A survey of crystals that contain aluminium in search of a wanted formation energy

Suppose we need a crystal with a formation energy of −2.2305 eV/atom, within 0.1000 eV/atom, from a set of 17 crystals that contain aluminium. Calculations with PBEsol in Quantum ESPRESSO 7.5 are done for one candidate after another. For each candidate the volume per atom is already known from earlier calculations. These values are collected below.

| candidate | structure | volume per atom (Å³) |
|---|---|---|
| AlNi3 | Cu3Au type | 10.9 |
| YAlGa2N4 | I-4 | 12.5 |
| AlIn2P2N | Pm | 19.6 |
| AlNi | R-3m | 12.2 |
| AlGaBi2Sb4 | I-42m | 35.2 |
| NbAl2Ru3 | P4/mmm | 14.0 |
| AlInCu2O4 | P-3m1 | 11.7 |
| Al2CoCu | P2/m | 12.4 |
| ZnAl2Ga2CdO8 | Imm2 | 10.5 |
| AlGaIn2Sb3As | Cm | 30.0 |
| Al2Ga4P3N3 | P3m1 | 15.1 |
| KTi2AlO6 | Amm2 | 16.0 |
| VAlFe2 | Heusler | 11.2 |
| AlGa3AsP3 | P3m1 | 20.8 |
| AlSbAsN | R3m | 20.1 |
| Nb3Al2WC2 | P3m1 | 14.0 |
| Ba2TaAlO6 | P4/mmm | 12.8 |

Earlier results help here. Among crystals that contain aluminium, those whose volume per atom is larger mostly have a formation energy that is higher, and this guides the choice. A first calculation for AlNi yields a formation energy of −0.4030 eV/atom. Since the result is too high, we move to ZnAl2Ga2CdO8, whose volume per atom of 10.5 Å³ is smaller. Its result is −2.1781 eV/atom. This crystal is the one we were looking for, found after two runs.